### Selection of a crystal by band gap from crystals of three elements

Among 9 crystals of three elements, a crystal with a band gap of 1.8 eV, within 0.1 eV, was sought. Candidates were calculated one after another with PBEsol in SIESTA 5.4.2. The crystal structures had been relaxed beforehand with PBE.

For all candidates, the mean atomic mass had been known in advance:

```
candidate          mean atomic mass (u)
Ga5Sb2As3 (Cm)                     81.7
SiSn3Se8 (Pmmm)                    84.7
Li2MnCl4 (I4/mmm)                  30.1
SrTiO3 (I4/mcm)                    36.7
Al2CuPt (Cm)                       78.1
TiAl4W (F-43m)                     56.6
La4S5O (Cm)                        73.2
BaLi2Si4 (Ima2)                    37.6
MgGa2O4 (spinel)                   32.5
```

For crystals of three elements, earlier results showed that the band gap was mostly smaller where the mean atomic mass was higher. The search made use of this.

Calculation began with Al2CuPt, whose band gap came out at 0.0 eV.

The result fell short of the target, and SrTiO3, whose mean atomic mass was 36.7 u, was chosen for its lower mean atomic mass. It gave 1.8 eV.

The result matched the target of 1.8 eV within the tolerance, so this crystal was the one sought.